### Targeting a given band gap within crystals of space group R-3

The search covers 10 crystals of space group R-3, looking for a band gap of 4.254 eV with a tolerance of 0.200 eV. Each candidate is calculated separately with r2SCAN in VASP. Geometries come from a separate, earlier relaxation with PBEsol. The search can draw on the mean atomic mass, which is known for every candidate:

| candidate | mean atomic mass (u) |
|---|---|
| Ta3Se8 | 106.8 |
| SiPbB2O6 | 35.3 |
| In6TeO12 | 53.1 |
| Li8ZrO6 | 16.2 |
| HfTa3O8 | 70.8 |
| La2TeO6 | 55.7 |
| Ir3Se8 | 109.9 |
| Ge | 72.6 |
| Li2NbBiSe6 | 79.0 |
| KNbO3 | 36.0 |

The choice is guided by earlier results for crystals of space group R-3: in these, a higher mean atomic mass mostly comes with a smaller band gap.

Calculation starts with Ge, whose band gap comes out at 0.000 eV. The value is too low, which points to a lower mean atomic mass. The next candidate, Li8ZrO6 at 16.2 u, gives 5.583 eV. A straight line through the last two results puts the target at a mean atomic mass of about 29.6 u. Of the remaining candidates, SiPbB2O6 comes nearest with 35.3 u and gives 5.029 eV. Following a straight line through the two latest results, the target lies at a mean atomic mass near 62.0 u, so La2TeO6 (55.7 u), the nearest remaining candidate, is tried and gives 4.319 eV. With this result the crystal sought is found, and no further candidates are examined.